Which of 14 crystals that contain magnesium has a mean nearest-neighbour distance within 0.0400 Å of 1.8369 Å? Candidates are calculated one by one with RPBE in GPAW. Each candidate's mean atomic mass is known beforehand and is given in the table below.

| candidate | structure | mean atomic mass (u) |
|---|---|---|
| MgTiO3 | cubic perovskite | 24.03 |
| MgZnTe2 | P-4m2 | 86.22 |
| MgZnO2 | P3m1 | 30.42 |
| Mg2TiSiO6 | R3 | 22.06 |
| Mg3ZnTe4 | P-43m | 81.09 |
| MgTe | zinc blende | 75.95 |
| MgZn3Te4 | P-43m | 91.36 |
| Mg3SiGe2N6 | P31m | 27.53 |
| MgNi3C | Pm-3m | 42.48 |
| Mg2HgSe3 | P-3m1 | 81.02 |
| MgSnTeSe | P3m1 | 87.40 |
| MgHgS2 | P-4m2 | 72.25 |
| MgHgTeSe | R3m | 107.87 |
| MgSiO3 | R3c | 20.08 |

For crystals that contain magnesium, earlier results link a higher mean atomic mass with a larger mean nearest-neighbour distance in most cases. Candidates are picked on that basis.

Starting with MgTiO3, the result is 2.0935 Å. Since the value is above the target, a crystal with a lower mean atomic mass is chosen next. This is MgSiO3 (20.08 u), which gives 1.8368 Å. After two runs, MgSiO3 gives 1.8368 Å and meets the target.